# NiPd3Ge4 (Pm): finding the biaxial strain in the (001) plane that gives the wanted density

At what biaxial strain in the (001) plane does the density of NiPd3Ge4 (Pm) reach 8.69 g/cm³, within 0.01 g/cm³? We answer this with MACE-MPA-0 calculations in MACE 0.3.16. Keep the available settings in mind. They are -1.2, 0, +1.2 and +2.4 %, and nothing in between.

We start at 0 %. The result is 8.78 g/cm³.

With the value too high, we look to what we know: stretching a crystal usually lowers its density. This points to +1.2 %, which gives 8.69 g/cm³. That falls within the tolerance. We are done after two runs.